At which biaxial strain in the (001) plane does the minimum direct gap of ScAl2GaN4 (P-42m) reach 3.15 eV, within 0.01 eV? We answer this with PW91 calculations in VASP 6.6.1. Runs can be performed at 0, +1.2, +2.4 and +3.6 %, but not at any intermediate setting.

At 0 %, the first result is 3.25 eV. Starting from an extreme setting, the first result came out too high. This leaves the settings on one side only, and the next run, with +1.2 %, yields 3.15 eV. This is within the tolerance, so the search ends here after two runs.